A target substitution energy among arsenic-doped crystals that contain silicon

Question: which of 12 arsenic-doped crystals that contain silicon has a substitution energy of 0.557 eV, within 0.100 eV? We calculate the substitution energy with HSE06 in the unnamed code, one candidate at a time.

Known distances to the site's neighbours of the candidates, from earlier calculations:

| candidate | crystal structure | defect | mean distance to neighbours (Å) |
|---|---|---|---|
| Ti6SiGe2 | P-62m | As-doped, cell of 54 atoms | 2.58 |
| Pt2Si3 | P6_3/mmc | As-doped, cell of 40 atoms | 2.67 |
| Nb5Si3 | P6_3/mcm | As-doped, cell of 32 atoms | 2.82 |
| WSi2 | P6_222 | As-doped, cell of 27 atoms | 2.65 |
| Hf2Ni2Si3 | Cmcm | As-doped, cell of 28 atoms | 2.40 |
| YSi2 | I4_1/amd | As-doped, cell of 30 atoms | 2.53 |
| Zr5Si3 | P6_3/mcm | As-doped, cell of 32 atoms | 2.94 |
| Y5Si3 | P6_3/mcm | As-doped, cell of 32 atoms | 3.22 |
| ZrSiO4 | I4_1/amd | As-doped, cell of 48 atoms | 2.13 |
| Nb3Si | Pm-3n | As-doped, cell of 32 atoms | 2.86 |
| Nb2WSi3C6 | P3m1 | As-doped, cell of 48 atoms | 2.23 |
| Cu2HgSiTe4 | I-42m | As-doped, cell of 32 atoms | 2.42 |

For arsenic-doped crystals that contain silicon, earlier results point one way: a larger distance to the site's neighbours mostly comes with a lower substitution energy. The choice of candidate follows this.

We start with As-doped Zr5Si3, which gives -0.705 eV. Too low. So next a crystal with a smaller distance to the site's neighbours: As-doped Nb5Si3, whose distance to the site's neighbours is 2.82 Å. It gives -0.137 eV. The last two results, on a straight line, point to a distance to the site's neighbours of about 2.67 Å. As-doped Pt2Si3 is closest with 2.67 Å and gives 0.572 eV. This crystal meets the condition, and the search ends here.